Crystals that contain magnesium: identification of a crystal with a target density

Target: a density of 5.1 g/cm³, within 0.1 g/cm³. Candidates: 11 crystals that contain magnesium. Method: SevenNet-0 in SevenNet, one candidate per run.

The mean atomic mass of each candidate is already known and is listed below.

```
candidate  structure  mean atomic mass (u)
MgIn2S4       spinel                  54.6
Mg2Ti3O8        C2/m                  24.6
Mg4Te2SeS       C2/m                  57.9
Mg2SO         P4/mmm                  24.2
MgZn2CdO4        R3m                  41.4
Mg4HfTiO8     P222_1                  32.3
CaMgCdO3        C2/m                  37.5
MgSnBi2O6         Cm                  65.7
MgZr2PbO6       Pmm2                  51.0
MgRh2O4       spinel                  42.0
MgGa4CdO8      F-43m                  38.8
```

Earlier results for crystals that contain magnesium show that those with a higher mean atomic mass mostly have a higher density. This guides the choice of candidates. MgRh2O4 is calculated first and gives 6.0 g/cm³. Since the value is above the target, Mg4HfTiO8 is chosen next for its lower mean atomic mass of 32.3 u. It yields 4.6 g/cm³. A straight line through the last two results puts the target at a mean atomic mass of about 35.8 u. Of the remaining candidates, CaMgCdO3 comes nearest (37.5 u), and it gives 4.2 g/cm³. With CaMgCdO3 the deviation increased, against the expected trend. The mean atomic mass alone does not account for the result, so further runs follow. Since the value is below the target, MgZn2CdO4 is chosen next for its higher mean atomic mass of 41.4 u. It yields 5.1 g/cm³. With this result the target of 5.1 g/cm³ is met. This is the crystal sought.